### Finding a target band gap among crystals that contain gallium

Starting from 12 crystals that contain gallium, candidates were calculated one by one with LDA in Quantum ESPRESSO 7.5 to find one with a band gap of 0.68 eV, within 0.07 eV.

The mean atomic mass was available for all candidates before the search and is shown in the following table.

| candidate | structure | mean atomic mass (u) |
|---|---|---|
| Ga2CdS4 | I-4 | 54.30 |
| Ga2In3As2P3 | Imm2 | 72.67 |
| ScAlGa2N4 | Cmmm | 33.43 |
| GaInCu2O4 | P2/m | 46.95 |
| GaAlP2 | R3m | 39.66 |
| Ga3As2N | P3m1 | 62.17 |
| Ga5InP4 | R3m | 58.73 |
| Al2Ga2InN5 | R3m | 37.83 |
| Ga6Sb5As | P3m1 | 91.84 |
| GaInN2 | Cm | 53.14 |
| GaInCd3SnO8 | Cm | 54.89 |
| Ga3InSb4 | R3m | 101.38 |

In earlier results for crystals that contain gallium, those with a higher mean atomic mass mostly had a smaller band gap, and this trend guided the search. First, Ga3InSb4 was calculated, giving 0.00 eV. To raise the value, a lower mean atomic mass was needed. Ga2In3As2P3, with a mean atomic mass of 72.67 u, came next and gave 0.35 eV. A straight line through the last two results put the target at a mean atomic mass of about 45.60 u. Of the crystals left, GaInCu2O4 came nearest (46.95 u), and it gave 0.72 eV. The search ended here, since this crystal was the one being looked for.